We look for the strain along [0001] under uniaxial stress at which Re (P6_3/mmc) has a Fermi velocity of 5.519 ×10⁵ m/s. A result within 0.020 ×10⁵ m/s of this counts as a match. All runs use PBE in VASP. To answer this, we work with a short list of settings: 0, +1, +2 and +3 %. No other settings can be used for the runs.

The search starts at 0 %, where the result is 5.252 ×10⁵ m/s.

A value that is too low at an extreme setting narrows the search a good deal: only the settings on one side are left. Following this, we move on to +1 %. The calculation gives 5.390 ×10⁵ m/s.

A straight line through the last two runs reaches the target at about +1.9 %. The nearest setting available is +2 %, and it gives 5.508 ×10⁵ m/s.

This is within the tolerance, so we stop. In total the search needed three runs.